The lattice parameter a of WTe2 (single layer) depends on the share of Te replaced by Se. The setting at which it reaches 3.45 Å, within 0.01 Å, is located here by calculations with PET-OMAD-S+D3(BJ) in UPET 0.3.1. Calculations can be performed only at the following settings: 0, 37.5, 62.5, 87.5 and 100 %.

A first calculation at 62.5 % yields 3.31 Å. This is too low. Since a single run does not show in which direction to proceed, a second run is made at 87.5 %. It gives 3.26 Å. Since the result departed further from the target, the setting is moved the other way, to 37.5 %, which yields 3.36 Å. Although the change moved toward the target, it fell short, so the search proceeds further, to 0 %. The result there is 3.46 Å. The deviation from the target is within the tolerance, and the search ends here. If one interpolates between the runs, the setting for exactly 3.45 Å is about 3.7 %.

For reference, every run is collected below in the order of execution.

```json
[
  {"share replaced (%)": 62.5, "a (Å)": 3.31},
  {"share replaced (%)": 87.5, "a (Å)": 3.26},
  {"share replaced (%)": 37.5, "a (Å)": 3.36},
  {"share replaced (%)": 0, "a (Å)": 3.46}
]
```